# Strain along [11-20] under uniaxial stress needed for the target band gap of GaInO3 (R3c)

We look for the strain along [11-20] under uniaxial stress at which GaInO3 (R3c) has a band gap of 3.27 eV, within 0.01 eV. All runs use HSE06@PBE in GPAW. Before these calculations, all structures had been relaxed with PBEsol. Only the settings -0.8, 0, +0.8 and +1.6 % are available for runs.

At +0.8 %, the first run gives 3.31 eV. The value is too high. With one run the direction is unknown, so we try 0 %, which gives 3.34 eV.

A straight line through the last two results meets the target at about +1.87 %, so we run at the nearest available setting, +1.6 %, and get 3.27 eV. This is close enough to the target, and the search ends after three runs.